### Share of Sr replaced by Mg required for a given mean nearest-neighbour distance of SrO (rock salt)

The aim is to find the share of Sr replaced by Mg at which the mean nearest-neighbour distance of SrO (rock salt) reaches 2.489 Å, within 0.010 Å. This is determined by calculations with PBEsol in Quantum ESPRESSO 7.5. The runs are restricted to the settings 0, 25, 50 and 75 %.

An initial calculation at 50 % resulted in 2.390 Å.

A value below the target was obtained, and one run alone gives no direction, so 25 % was tried next, with the result 2.489 Å.

This is within the tolerance of the target, and the search was ended after two runs.